### Screening crystals of space group Amm2 by volume per atom

This entry identifies which of 14 crystals of space group Amm2 has a volume per atom of 17.9 Å³, within 0.3 Å³. It calculates the volume per atom for one candidate at a time with MEAM in LAMMPS 22 Jul 2025. Each candidate comes with a known mean atomic mass, given below.

```
candidate    mean atomic mass (u)
Fe4CoNi                        57
Si7C                           26
MnFe3CoNi3                     57
MnFe2Co2Ni7                    58
Co5Pd3                         77
Fe3Co4Ni                       58
CuPt                          129
TiAlNi                         45
CoCu                           61
MnCoNi6                        58
TiAl4Ni                        36
Mg5Al3                         25
FeCo                           57
Ti3Ni5                         55
```

For crystals of space group Amm2, earlier results link a higher mean atomic mass to a smaller volume per atom in most cases. The choice of the next candidate follows this trend.

Ti3Ni5 comes first and gives 12.8 Å³.

Too low. A candidate with a lower mean atomic mass follows, namely Mg5Al3 at 25 u, and yields 20.7 Å³.

The last two results, joined by a straight line, point to a mean atomic mass of about 36 u. TiAl4Ni (36 u) lies nearest and gives 15.0 Å³.

By a linear estimate, the target corresponds to a mean atomic mass of about 30 u. Of the candidates left, Si7C with 26 u comes closest and returns 17.7 Å³.

This crystal is the one the search looks for, so the search stops here.